The biaxial strain in the (0001) plane at which the band gap of CsNaF2 (R-3m) reaches 5.387 eV, within 0.005 eV, is sought by calculations with PBE in FLEUR. Calculations are available for 0, +0.5, +1 and +1.5 % only.

The search is started at 0 %, which gives 5.488 eV. The first run was made at the extreme setting and gave a value that is too high, so only settings on one side remain. The next run, at +1 %, gives 5.425 eV. Linear estimation from the last two results gives about +1.60 %. At +1.5 %, the nearest setting available, 5.387 eV is obtained. This result lies within the tolerance, so no further runs are made.